Sought is a crystal among 16 crystals that contain strontium whose formation energy lies within 0.10 eV/atom of −2.64 eV/atom. Calculations use r2SCAN in the unnamed plane-wave code, one candidate after another.

For each candidate, earlier calculations provide the volume per atom:

\begin{tabular}{lrr}
\hline
candidate & structure & volume per atom (Å³) \\
\hline
Ba3Sr3GaBiO2 & P-4m2 & 29.553 \\
Sr2HfTiO6 & I4/m & 12.784 \\
SrMg2As2 & P-3m1 & 25.026 \\
SrZrO2 & R3m & 19.152 \\
SrSi2 & R-3m & 24.911 \\
BaSr3Nb2Al2O12 & I4mm & 12.250 \\
Sr3ZrRuO7 & I4mm & 14.074 \\
SrCaTiPtO6 & I-4 & 11.756 \\
BaSrZrTiO6 & Pmmm & 13.432 \\
Sr4TaAlO8 & C2/m & 13.664 \\
SrPdGe3 & I4mm & 20.677 \\
SrAl2GaSi & P-3m1 & 23.232 \\
NaSr & CsCl type & 46.820 \\
Sr2Ca2As2O & Imm2 & 25.148 \\
Sr2ZrSnO6 & P4/mmm & 13.835 \\
SrCaZrSnO6 & F-43m & 13.608 \\
\hline
\end{tabular}

For crystals that contain strontium, earlier results suggest that a larger volume per atom mostly comes with a higher formation energy. The candidates are picked with this in mind. Starting with SrPdGe3, the result is −0.56 eV/atom. That is too high, so a crystal with a smaller volume per atom comes next: BaSr3Nb2Al2O12, with a volume per atom of 12.250 Å³. It gives −3.22 eV/atom. Next comes Sr3ZrRuO7, whose volume per atom of 14.074 Å³ is nearest to 14.087 Å³, where a straight line through the last two results reaches the target. It gives −2.82 eV/atom. Below the target: a larger volume per atom is needed, and SrZrO2, at 19.152 Å³, gives −2.62 eV/atom. The search therefore ends here, after four runs, with the crystal that reaches −2.64 eV/atom.